Here the question is which of 11 films that contain arsenic reaches an ionisation energy of 5.063 eV within 0.020 eV, answered by calculating one candidate at a time with LDA in CP2K 2026.2. Structural relaxation had been carried out separately with PBEsol, prior to the calculations reported here. Each candidate's band gap has been obtained in earlier calculations. The values are summarised in the following table.

```
candidate          crystal structure    film  band gap (eV)
B2AsN(010)                      C2/m   6.6 Å            0.4
AlInSbAs(11-20)                 P3m1   6.5 Å            0.7
Al2In2As3P(010)                   Cm   6.2 Å            0.4
AlGaInAs3(010)                  Imm2   8.2 Å            1.0
Al3In2As5(11-20)                 R3m   4.1 Å            1.7
In3AsP2(11-20)                  P3m1   4.2 Å            1.6
Al5InAs3P3(010)                   Cm  12.0 Å            1.0
GaAlAs2(010)                      Cm  10.0 Å            1.3
Ga2InSbAs2(11-20)               P3m1   4.2 Å            1.3
AlGa3As2P2(11-20)                R3m   7.9 Å            1.1
Ga4InAs5(11-20)                  R3m   6.1 Å            0.2
```

The choice of candidates was guided by earlier results for films that contain arsenic, in which those with a larger band gap mostly show a higher ionisation energy.

To begin, B2AsN(010) is taken, giving an ionisation energy of 5.166 eV.

As the value is above the target, Ga4InAs5(11-20) is chosen next for its smaller band gap of 0.2 eV, and it gives 5.061 eV.

Hence this crystal is the one being looked for, and no further candidates need to be examined.